At which pressure does the volume per atom of CdPbS2 (P4/mmm) reach 23.1 Å³, within 0.1 Å³? This is answered here by calculations with CHGNet 0.3.0 in the chgnet package. For reference, the available settings are 0, 1.5, 3 and 6 GPa, and no others.

We begin at 0 GPa, which gives 24.5 Å³. It is known that pressure lowers the volume per atom. With the current value too high, the next setting to try is 3 GPa, which yields 23.1 Å³. With this, the target of 23.1 Å³ is reached within the tolerance, and no further runs are needed.